Our aim is to tune the biaxial strain in the (001) plane until the density of Si4Ge5Sn (I-4m2) equals 4.312 g/cm³ within 0.010 g/cm³, with every step computed using PBE in the unnamed code. The calculations, however, can only be carried out at -3.6, -2.4, -1.2 and 0 %, and at no other settings.

We begin at 0 %, where the calculation yields 4.222 g/cm³. The result up to this point is too low. It is known that stretching a crystal usually lowers its density, so the setting has to be shifted accordingly, and with -2.4 % the calculation gives 4.356 g/cm³. If the last two results are joined by a straight line, the target falls at about -1.6 %. The closest setting on offer is -1.2 %, which gives 4.288 g/cm³. The search ends without a suitable setting. The results for the neighbouring settings -2.4 % and -1.2 % lie on either side of the target of 4.312 g/cm³, but neither falls within the tolerance. The closer of the two is -1.2 %, with 4.288 g/cm³, and a straight line between the two results would reach the target at about -1.6 %.

The table below lists all of the runs described above, in the order in which they were made.

```
strain (%)  density (g/cm³)
0                     4.222
-2.4                  4.356
-1.2                  4.288
```